This section searches 14 crystals of space group Cmmm for a shear modulus of 64.1 GPa within 2.0 GPa. Each candidate is calculated in turn with SevenNet-l3i5 in SevenNet 0.13.0.

Previous calculations already determine the volume per atom for every candidate, which the table summarises.

```
candidate  volume per atom (Å³)
LuYMgGe2                   21.9
HfTiTa2O8                  11.9
TaMo                       17.0
V3WO8                      11.0
Hf2AlB2                    13.3
MgZnSe2                    26.6
LaNiPt4                    18.2
NbV2W3                     15.6
BiVO4                      12.9
TaRuO4                     11.4
Al2CuIr                    16.4
TiTeO4                     12.4
LiInO2                     13.9
TiMo7                      16.0
```

Earlier results establish a rule that holds for crystals of space group Cmmm: as the volume per atom rises, the shear modulus mostly falls. This rule steers the search.

1. We begin with HfTiTa2O8, which gives 80.1 GPa.
2. We continue with NbV2W3, whose volume per atom is larger at 15.6 Å³, because the last result is too high. This yields 58.6 GPa.
3. A straight line through the last two results puts the target at a volume per atom of about 14.7 Å³. Of the remaining candidates, LiInO2 comes closest, with 13.9 Å³, and gives 18.8 GPa.
4. The rule of thumb fails for LiInO2, whose result moves away from the target. Other factors besides the volume per atom play a part. We continue with TiTeO4, whose volume per atom is smaller at 12.4 Å³, because the last result is too low. This yields 77.2 GPa.
5. A straight line through the last two results crosses the target at a volume per atom near 12.7 Å³. We therefore calculate BiVO4, whose volume per atom of 12.9 Å³ is closest, and get 62.8 GPa.

The value lies within the tolerance, so this is the crystal in question and no further candidates need checking.